We ask at which biaxial strain in the (010) plane the density of WS3 (Imma) reaches 5.867 g/cm³, within 0.020 g/cm³, and answer with GFN1-xTB calculations in tblite. Runs are available at -1, 0, +1 and +2 % and at no other setting.

The first run, at -1 %, gives 6.093 g/cm³.

It is known that stretching a crystal usually lowers its density. As the present result is too high, the search continues with +1 % and finds 5.899 g/cm³.

The step helps but not enough. A run further on, at +2 %, returns 5.809 g/cm³.

No available setting meets the tolerance. The neighbouring settings +1 % and +2 % bracket the target of 5.867 g/cm³, yet both miss it. Of the two, +1 % comes closest at 5.899 g/cm³. Linear interpolation places the target at about +1.4 %.